For PrCdAu2 (Heusler), we seek the biaxial strain in the (001) plane at which the Fermi velocity comes to 1.157 ×10⁵ m/s within 0.005 ×10⁵ m/s, using PBEsol calculations in FLEUR. Calculations are available only at 0, +0.75, +1.5 and +2.25 %, so the answer must be chosen from these settings.

At +1.5 %, the starting point, the result is 1.100 ×10⁵ m/s.
The value is too low so far, and the direction of change is not yet known, so 0 % is tried next. The result is 1.158 ×10⁵ m/s.
The result is within the tolerance, which ends the search after two runs.